Which of 15 crystals that contain oxygen has a mean nearest-neighbour distance of 1.859 Å, within 0.020 Å? We calculated the mean nearest-neighbour distance with revPBE+D3(BJ) in SIESTA 5.4.2, one candidate at a time.

Below, the candidates are listed with their known mean atomic mass.

| candidate | mean atomic mass (u) |
|---|---|
| Sn3PbO4 (Pmm2) | 78 |
| AlInO3 (R3c) | 38 |
| MgSnO2 (P2_1/m) | 44 |
| ZnCu2O4 (I4_1/amd) | 37 |
| Ga2O3 (C2/m) | 37 |
| Mg3ZnO4 (P4/mmm) | 25 |
| RbCuO (I4/mmm) | 55 |
| RbClO3 (R3m) | 34 |
| Cs2O (R-3m) | 94 |
| Al2O3 (R-3c) | 20 |
| Na2CO3 (C2/m) | 18 |
| MgO (rock salt) | 20 |
| Cs2IBrO6 (Cm) | 57 |
| BeO (wurtzite) | 13 |
| ZnAu2O4 (I4_1/amd) | 75 |

For crystals that contain oxygen, earlier results show that the mean nearest-neighbour distance is mostly larger where the mean atomic mass is higher. The search made use of this. For ZnCu2O4, the first candidate, the mean nearest-neighbour distance is 1.896 Å. The result exceeds the target. RbClO3, with its lower mean atomic mass of 34 u, gives 1.852 Å. Its value matches 1.859 Å within the tolerance, so this crystal is the one we looked for.